### Locating the share of N replaced by C at which Nb2N (P-31m) reached the desired lattice parameter a

We sought the share of N replaced by C at which Nb2N (P-31m) had a lattice parameter a of 5.26 Å, within 0.01 Å, and answered the question with PBEsol in VASP 6.6.1. No settings other than 0, 33.3, 66.7 and 100 % could be used for the runs.

A first run was made at 33.3 %. It gave 5.30 Å. As the result lay above the target and the direction was not yet known, a second run was made at 100 %. This gave 5.38 Å. The last step had gone the wrong way, so the next run was made on the other side, at 0 %. It gave 5.26 Å. This met the target: at 0 %, the value was 5.26 Å, after three runs in all.